Screening crystals of space group Cm for a target longitudinal speed of sound

Target: a longitudinal speed of sound of 3.423 km/s, within 0.100 km/s, among 15 crystals of space group Cm. Candidates are calculated sequentially with PBEsol in the unnamed plane-wave code.

Earlier calculations give the following values of volume per atom for the candidates.

```json
[
  {"candidate": "ZnCdTe2", "volume per atom (Å³)": 30.9},
  {"candidate": "Si9Ge2Sn", "volume per atom (Å³)": 21.5},
  {"candidate": "AlGa2In2P5", "volume per atom (Å³)": 22.2},
  {"candidate": "AlIn5As2P4", "volume per atom (Å³)": 25.3},
  {"candidate": "ZnCd2Hg2S5", "volume per atom (Å³)": 23.7},
  {"candidate": "Zn3Al3Sb2AsSe3", "volume per atom (Å³)": 24.7},
  {"candidate": "Na4Mg4SbP3", "volume per atom (Å³)": 26.2},
  {"candidate": "Al3GaIn2P6", "volume per atom (Å³)": 21.9},
  {"candidate": "NaLi2TaSe3S", "volume per atom (Å³)": 33.4},
  {"candidate": "Sn4Se5S3", "volume per atom (Å³)": 25.2},
  {"candidate": "Ti4Al3Si5", "volume per atom (Å³)": 14.6},
  {"candidate": "Al2Ga3InSb6", "volume per atom (Å³)": 29.7},
  {"candidate": "LuY3O6", "volume per atom (Å³)": 13.1},
  {"candidate": "ZnAg2SnSe3S", "volume per atom (Å³)": 24.7},
  {"candidate": "ZnHg3Se4", "volume per atom (Å³)": 27.1}
]
```

For crystals of space group Cm, earlier calculations indicate that a lower longitudinal speed of sound mostly accompanies a larger volume per atom. The candidates are ranked accordingly.

1. We begin with Si9Ge2Sn, which gives 6.854 km/s.
2. Too high. The next choice is ZnCdTe2, whose volume per atom of 30.9 Å³ is larger, and it yields 3.463 km/s.

This crystal meets the target of 3.423 km/s, which concludes the search after two runs.